Setting the mean nearest-neighbour distance of ZrHfN2 (P4/mmm) through the strain along [110] under uniaxial stress

Calculations with PBE in VASP 6.6.1 are used to find the strain along [110] under uniaxial stress that brings the mean nearest-neighbour distance of ZrHfN2 (P4/mmm) to 2.250 Å, within 0.002 Å. Calculations are available only at the following settings: -1.5, -1, -0.5 and 0 %.

The run at -0.5 % comes first and gives 2.272 Å.

It is known that stretching a crystal usually moves its atoms apart. As the value is too high, the search moves to -1 % and obtains 2.261 Å.

The last two runs, joined by a straight line, meet the target at about -1.50 %. The run at -1.5 %, the nearest available, gives 2.249 Å.

This is within the tolerance, which ends the search after three runs.

The complete sequence of runs is summarised below.

| strain (%) | mean nearest-neighbour distance (Å) |
|---|---|
| -0.5 | 2.272 |
| -1 | 2.261 |
| -1.5 | 2.249 |